**Finding the biaxial strain in the (010) plane at which ZrTi3O8 (P2/m) reaches a target density**

To answer at which biaxial strain in the (010) plane the density of ZrTi3O8 (P2/m) reaches 4.60 g/cm³ within 0.01 g/cm³, runs with PBEsol in Quantum ESPRESSO are carried out. Within this work, runs are possible at -3, -2, -1 and 0 % and at no other settings.

First, -3 % is tried, giving 4.77 g/cm³. It is known that stretching a crystal usually lowers its density. With the present value too high, the next run therefore uses -1 %, which yields 4.66 g/cm³. The last two runs, joined by a straight line, place the target at about +0.1 %. At 0 %, the nearest setting to that, the result is 4.60 g/cm³. This is within the tolerance, so the search ends here.

The complete set of runs, arranged in the order in which they were made, is given in the table that follows.

| strain (%) | density (g/cm³) |
|---|---|
| -3 | 4.77 |
| -1 | 4.66 |
| 0 | 4.60 |